One at a time, 13 crystals that contain caesium are calculated with PBE in VASP until one reaches a volume per atom of 26.4 Å³, within 1.0 Å³.

For guidance, the mean atomic mass of each candidate is given here.

```
candidate,structure,mean atomic mass (u)
Cs2RbYF6,Fm-3m,55
Cs2CuAsCl6,Fm-3m,62
CsCaMn4As4,P4/mmm,69
Cs6MnSb3,P2_1/m,122
Cs2LiLuCl6,Fm-3m,66
Cs5AuSb2,R-3m,138
CsLi3S2,P-3m1,36
CsRbSn2Br6,P4/mmm,94
Cs4RbBr2F3,P4/mmm,83
Cs4CdHgTe2,R-3m,137
Cs4LiAgBi2,Amm2,133
Cs3RbF4,Cmmm,70
Cs3SbAsCl9,P3m1,65
```

Earlier results for crystals that contain caesium show that a higher mean atomic mass mostly goes with a larger volume per atom. This guides the choice.

The first run, on Cs2LiLuCl6, yields 29.2 Å³. Above the target. Next is Cs2RbYF6, whose mean atomic mass is lower at 55 u, giving 23.5 Å³. Drawing a straight line through the two latest points gives a mean atomic mass near 61 u, so Cs2CuAsCl6 (62 u) is next. It gives 27.1 Å³. With this result, the crystal sought is found after three runs.